### Locating a target transverse speed of sound among crystals that contain sulfur

Which of 15 crystals that contain sulfur has a transverse speed of sound of 3.639 km/s, within 0.050 km/s, is determined with PBEsol in the unnamed code, the transverse speed of sound being calculated for one candidate at a time. Each candidate is listed below with its mean atomic mass, known in advance.

| candidate | structure | mean atomic mass (u) |
|---|---|---|
| Bi2SeS2 | Pnma | 112 |
| Cd6SeS5 | P-62m | 76 |
| ZrSF2 | P4/mmm | 40 |
| CdSn4S5 | I4 | 75 |
| Zn2Cd2SeS3 | R3m | 66 |
| Ge4Te2SeS | P2/m | 82 |
| Ta4Se3SN4 | I4mm | 87 |
| MnS | Cmc2_1 | 43 |
| ZnCd3HgS5 | Cm | 76 |
| In4SeS3 | Pm | 79 |
| CdAg2SnTe3S | Cc | 108 |
| MgHg2S3 | Imm2 | 87 |
| Cu2HgSiS4 | I-42m | 61 |
| Cd6Se5S | P31m | 92 |
| MgAg2GeSe2S2 | Fmm2 | 67 |

Earlier results for crystals that contain sulfur show that a higher mean atomic mass mostly goes with a lower transverse speed of sound. This is used to guide the choice. A transverse speed of sound of 2.384 km/s is obtained for the first candidate, Cu2HgSiS4. Too low a value is obtained, so the search moves to a lower mean atomic mass. For ZrSF2, with 40 u, the result is 3.668 km/s. With this result, the search is concluded. This crystal meets the target.